## A numerical search through crystals that contain cobalt for a wanted density

I want to find, among 12 crystals that contain cobalt, one with a density of 11.10 g/cm³, within 0.20 g/cm³. I compute the candidates one after another with PBE in SIESTA 5.4.2. The table lists the known mean atomic mass of each candidate.

```json
[
  {"candidate": "CoPt3Si4", "structure": "I4mm", "mean atomic mass (u)": 94.56},
  {"candidate": "Co2NiIr", "structure": "P4/mmm", "mean atomic mass (u)": 92.19},
  {"candidate": "TiCo3", "structure": "Cu3Au type", "mean atomic mass (u)": 56.17},
  {"candidate": "Nb2Co3Mo3", "structure": "Amm2", "mean atomic mass (u)": 81.31},
  {"candidate": "Al2FeCo", "structure": "Heusler", "mean atomic mass (u)": 42.19},
  {"candidate": "MnCoNiPd", "structure": "Pmmm", "mean atomic mass (u)": 69.75},
  {"candidate": "Al3CoNiPt", "structure": "P4mm", "mean atomic mass (u)": 65.61},
  {"candidate": "AlCo2CuO4", "structure": "C2/m", "mean atomic mass (u)": 34.05},
  {"candidate": "Fe2CoCu", "structure": "Cmmm", "mean atomic mass (u)": 58.54},
  {"candidate": "Al3CoNi2", "structure": "P2_1/m", "mean atomic mass (u)": 42.88},
  {"candidate": "CoPd2Rh", "structure": "C2/m", "mean atomic mass (u)": 93.67},
  {"candidate": "CoNiPtSi6", "structure": "Imm2", "mean atomic mass (u)": 53.47}
]
```

Guide for the search: among crystals that contain cobalt, earlier results show that a higher mean atomic mass mostly comes with a higher density. I begin with TiCo3 and obtain a density of 8.02 g/cm³. Since the result falls short of the target, I choose Nb2Co3Mo3, with a higher mean atomic mass of 81.31 u. It yields 9.26 g/cm³. The value is below the target. I move to CoPt3Si4, whose mean atomic mass is higher (94.56 u), and obtain 11.20 g/cm³. This is the crystal sought. The search is complete.